Using PET-OMAD-S in UPET, runs at several settings of the strain along [100] under uniaxial stress are made until the volume per atom of Al4CdO7 (C2/c) lies within 0.01 Å³ of 12.33 Å³. Calculations are available only at -1.2, 0, +1.2 and +2.4 %.

We start at 0 %, which gives 12.24 Å³. It is known that stretching a crystal usually gives it more volume. With the value so far too low, the search moves to +1.2 %, which yields 12.29 Å³. A straight line through the two latest runs meets the target at roughly +2.2 %. The next run is therefore at +2.4 %, the nearest available setting, giving 12.33 Å³. With this result inside the tolerance, the search is complete after three runs.

Below, the runs described in this section are listed in the order of execution.

```
strain (%)  volume per atom (Å³)
0                          12.24
1.2                        12.29
2.4                        12.33
```